At which biaxial strain in the (001) plane does the maximum atomic spin moment of Fe5B2P (I4/mcm) reach 1.755 μB, within 0.010 μB? Calculations with PBEsol in VASP are used to answer this question. Calculations are available only at the following settings: 0, +1.5, +3 and +4.5 %.

At +4.5 %, the starting point, the calculation returns 1.977 μB.

With the extreme setting of the first run giving too high a result, every remaining candidate lay on a single side of it. Of these, +1.5 % was tried next, and the calculation returned 1.868 μB.

Since the value is approaching the target but has not reached it, the following run is at 0 %. It returns 1.749 μB.

This meets the target within the tolerance, and three runs were needed in all.

An interpolation between the calculated points places the exact value of 1.755 μB near +0.08 %.